**Searching among crystals of space group R-3 for a chosen longitudinal speed of sound**

To find which of 13 crystals of space group R-3 reaches a longitudinal speed of sound of 2.48 km/s within 0.20 km/s, candidates are calculated in turn with SevenNet-l3i5 in SevenNet. Earlier calculations provide the mean nearest-neighbour distance for every candidate. These values are collected in the following table.

```
candidate  mean nearest-neighbour distance (Å)
Al3GaSe6                                2.5630
AlRuBi2O6                               2.0409
W3SeO12                                 1.8762
La3Pd2                                  3.0082
Al3GaO6                                 1.8784
CaSc2SnO6                               2.0988
CdPtCl6                                 2.3958
Li2NbVO6                                1.9319
Al3GaS6                                 2.3938
Ni3PtAs8                                2.4065
Na2TaSbO6                               2.0724
LiNbS3                                  2.4190
ScAl3O6                                 1.8983
```

Among crystals of space group R-3, a larger mean nearest-neighbour distance has mostly gone together with a lower longitudinal speed of sound in earlier results, and the search uses this as a guide.

1. Starting with Li2NbVO6, we obtain 7.70 km/s.
2. The value is above the target. The next candidate therefore has a larger mean nearest-neighbour distance: Al3GaSe6, at 2.5630 Å, gives 4.16 km/s.
3. To bring the value down toward the target, we move to a larger mean nearest-neighbour distance with La3Pd2, whose mean nearest-neighbour distance is 3.0082 Å. Its result is 2.57 km/s.

The result falls within the tolerance, so this crystal is the one sought, found after three runs.